At which strain along [11-20] under uniaxial stress does the volume per atom of MgCd3Te4 (P3m1) reach 35.52 Å³ within 0.02 Å³? Determined by calculations with PBE in GPAW 26.7.0. Of all settings, only 0, +1, +2 and +3 % can be used for runs.

At +3 %: 35.85 Å³. The value so far is too high. Since stretching a crystal usually gives it more volume, the next setting is +1 %, which gives 35.64 Å³.

A straight line through the last two results points to about −0.1 %. The nearest setting, 0 %, gives 35.52 Å³. The search is complete after three runs, as this result lies within tolerance.